The biaxial strain in the (001) plane required for the magnetocrystalline anisotropy per volume of MnN (I4/mmm) to reach 1.50 MJ/m³, within a tolerance of 0.10 MJ/m³, is located by a series of LDA runs in the unnamed plane-wave code. The accessible settings were limited to -1, 0, +1 and +2 %, and no intermediate values were considered.

An initial run at +1 % yields 0.71 MJ/m³. The result is too low. Since a single run does not indicate which direction to take, a further calculation at −1 % is made, yielding 2.44 MJ/m³. The target is estimated at roughly +0.1 % by a straight line through the last two points. The calculation is performed at the nearest available setting, 0 %, giving 1.57 MJ/m³. The result falls within the tolerance, and the search was terminated at this point.